**Target density for Ba2LaTaO6 (C2/m): search over biaxial strain in the (001) plane**

For Ba2LaTaO6 (C2/m), the biaxial strain in the (001) plane giving a density of 7.176 g/cm³ within 0.010 g/cm³ is located by calculations with PET-OMAD-S in UPET. Calculations are available only at the following settings: -3, -2, -1 and 0 %.

The first run, at -2 %, gives 7.242 g/cm³. It is known that stretching a crystal usually lowers its density. As the value was too high, the search moved to 0 %, and the result was 7.117 g/cm³. From a straight line through the two latest runs, the target lies at about -0.9 %. The nearest setting available is -1 %. It gives 7.177 g/cm³. This is within the tolerance, and the search was stopped after three runs.